## MgNi3C (Pm-3m): dependence of the volume per atom on strain along [001] under uniaxial stress

The aim is to find the strain along [001] under uniaxial stress at which the volume per atom of MgNi3C (Pm-3m) equals 11.12 Å³ to within 0.01 Å³. Calculations were performed with PBE in VASP 6.6.1. Calculations are available only at -1.6, -0.8, 0, +0.8 and +1.6 %.

A first run was made at 0 %. It gives 11.15 Å³. The result is too high. The side of the next step is fixed by the fact that stretching a crystal usually gives it more volume, and the run at -1.6 % gave 11.06 Å³. Drawing a straight line through the last two points places the target at about -0.53 %. The run at -0.8 %, the nearest available setting, gives 11.10 Å³. The target of 11.12 Å³ lies between the results for the neighbouring settings -0.8 % and 0 %, but neither is within the tolerance. The closest is -0.8 %, with 11.10 Å³. Linear interpolation between the two results reaches the target at about -0.48 %.